Candidates for a target maximum zone-centre phonon frequency without LO shift among crystals that contain ruthenium

Candidates: 12 crystals that contain ruthenium. The maximum zone-centre phonon frequency without LO shift of each is calculated in turn with PET-MAD-S 1.6 in UPET until one reaches 242.82 cm⁻¹ within 20.00 cm⁻¹.

For each candidate, mean nearest-neighbour distance is already available from earlier calculations:

| candidate | structure | mean nearest-neighbour distance (Å) |
|---|---|---|
| LaPdRuSn2 | I-4m2 | 2.80 |
| NbRuN2 | P-3m1 | 2.12 |
| TiTaRu2 | P4/mmm | 2.70 |
| AgIrRuMo | P3m1 | 2.69 |
| RuWN2 | P6_3/mmc | 2.14 |
| RuMoN2 | Pnnm | 2.14 |
| ZrRuSi2 | Pmc2_1 | 2.51 |
| Al8Cu2PtRu | C222 | 2.54 |
| YHfRu2 | P4/mmm | 2.84 |
| HfRu3N4 | C2/m | 2.14 |
| Nb4Ru2CN | P-3m1 | 2.32 |
| AlAuRu3B7 | Pm | 1.97 |

The choice of candidate follows a trend seen in earlier results for crystals that contain ruthenium. There, a larger mean nearest-neighbour distance mostly comes with a lower maximum zone-centre phonon frequency without LO shift.

Candidate 1: LaPdRuSn2. Result: 210.57 cm⁻¹.

To raise the value, a crystal with a smaller mean nearest-neighbour distance is taken: TiTaRu2, at 2.70 Å. Its result is 235.16 cm⁻¹.

This crystal meets the target of 242.82 cm⁻¹ within tolerance. The search ends after two runs.